To find the strain along [100] under uniaxial stress that gives TiO2 (P4_2/mnm) a volume per atom of 10.753 Å³ (within 0.007 Å³), I ran UPET with PET-OMat-S at several settings. The calculations can only be done at -1, 0, +1 and +2 %, so those are the values to pick from.

I started at −1 %. That gave 10.667 Å³. We are too low at this point. It is known that stretching a crystal usually gives it more volume. That points to 0 %, which gives 10.702 Å³. Drawing a straight line through the last two points gives about +1.5 %. The closest I could run was +1 %, which gave 10.733 Å³. A straight line through the two latest results hits the target near +1.6 %. The nearest setting is +2 %, and there the result was 10.768 Å³. No setting hits the target. +1 % and +2 % sit next to each other, and 10.753 Å³ falls between their results. Neither is close enough. The best is +2 % at 10.768 Å³. Linear interpolation puts the target at about +1.6 %.